There are 15 crystals of space group P2/m to choose from, and the target is a volume per atom of 9.676 Å³, within 0.600 Å³. Each candidate gets its own LDA calculation in SIESTA. Known values of mean atomic mass for all candidates are collected below.

| candidate | mean atomic mass (u) |
|---|---|
| Al2GaInN4 | 36.82 |
| NbPtS4 | 69.37 |
| Al6NiCu4Ru | 47.99 |
| MgCdSn2Se4 | 86.25 |
| TaBiS4 | 86.36 |
| TaBiTe4 | 150.05 |
| TaPtS4 | 84.05 |
| ZrTiSn2Se8 | 84.02 |
| TaPt3Se8 | 116.50 |
| Ga4Se3S3 | 61.20 |
| BaSrBrN | 79.72 |
| ZrTiTe4 | 108.25 |
| GaCd4CuO6 | 56.58 |
| TaBiSe4 | 117.64 |
| HfTaSe4 | 112.55 |

Earlier results for crystals of space group P2/m show that those with a higher mean atomic mass mostly have a larger volume per atom as well, which helps guide the choice. The first candidate is ZrTiSn2Se8, and its volume per atom comes out as 23.484 Å³. Above the target, then. Next in line is Al2GaInN4, chosen for its lower mean atomic mass of 36.82 u, and it gives 9.554 Å³. This is the crystal the search was looking for, found after two runs.